Screening of crystals of three elements by band gap

Target for this search: a band gap of 4.6 eV, within 0.1 eV, among 13 crystals of three elements. The candidates are calculated one by one with PBE0 in VASP 6.6.1. All calculations start from geometries relaxed with PBEsol.

As a guide, the mean atomic mass of each candidate is tabulated below.

```
candidate     structure  mean atomic mass (u)
Zn2TeSe           P-4m2                  84.3
GdPtSb     half-Heusler                 158.0
Zn2As2O7           C2/m                  35.7
SrTiO3             Amm2                  36.7
Cu4I3Br           P-43m                  89.3
HfSi2N4            Imma                  41.5
Ga2InN3            C222                  49.4
NbO2F              Amm2                  36.0
Mg3Cd3As4         P-42m                  71.0
ZnHgS2             P3m1                  82.5
GaIn3P4           P-43m                  67.3
GaIn2As3          I-4m2                  87.4
ZrPtGe     half-Heusler                 119.6
```

The choice is guided by a trend seen in earlier results for crystals of three elements: where the mean atomic mass is higher, the band gap is mostly smaller.

Starting with GaIn3P4, the result was 2.4 eV.

Too low. Following the rule of thumb, NbO2F was chosen next for its lower mean atomic mass of 36.0 u, and it gave 3.9 eV.

The value lies below the target. The next calculation was for Zn2As2O7, which has a lower mean atomic mass (35.7 u), and the result was 4.6 eV.

The result matches the target of 4.6 eV, so this is the crystal that was looked for. The search took three runs.